Determination of the pressure required for a given band gap of ZrHfO4 (P-4m2)

Calculations with AM05, carried out in Elk 10.4.9, are used to find the pressure at which ZrHfO4 (P-4m2) has a band gap of 4.218 eV, to within 0.006 eV. The crystal structures had previously been relaxed with PBEsol. At settings other than 0, 3, 6, 9 and 12 GPa, no runs could be done.

The search begins at 0 GPa, where the result is 4.251 eV. At the outermost setting the first result exceeds the target. The remaining candidates all lie on one side of it, so 6 GPa follows, with the result 4.184 eV. Drawing a straight line through the two most recent results gives an estimate of about 3.0 GPa. At the nearest available setting, 3 GPa, the value is 4.216 eV. With 4.216 eV at 3 GPa, the target of 4.218 eV is met.